The strain along [0001] under uniaxial stress at which Si3Ge5 (R3m) has a volume per atom of 21.694 Å³ (tolerance 0.020 Å³) is determined from a series of PBEsol calculations with VASP. Calculations are available only at 0, +0.75, +1.5 and +2.25 %.

The search begins at 0 % with a result of 21.605 Å³.

The result is too low. The next setting, +1.5 %, was taken on the side indicated by the fact that stretching a crystal usually gives it more volume. It gave 21.819 Å³.

A straight line through the last two runs reaches the target at about +0.62 %. The nearest available setting is +0.75 %, which gives 21.706 Å³.

This satisfies the tolerance for the target value 21.694 Å³, and the search ends after three runs.